# Choosing biaxial strain in the (10-10) plane to set the in-plane stress of HfCo6Ge6 (P6/mmm)

Question: what biaxial strain in the (10-10) plane gives HfCo6Ge6 (P6/mmm) an in-plane stress of 6.22 GPa, within 0.70 GPa? The runs below use PBEsol as implemented in the unnamed code. Available settings: -1.6, -0.8, +0.8 and +1.6 %. Calculations at other settings are not possible.

At +0.8 %, the result is 3.30 GPa. My current result is too low, and more stretching needs more tensile stress. I therefore chose +1.6 % and obtained 6.34 GPa. It matches the target of 6.22 GPa within the tolerance. Search complete.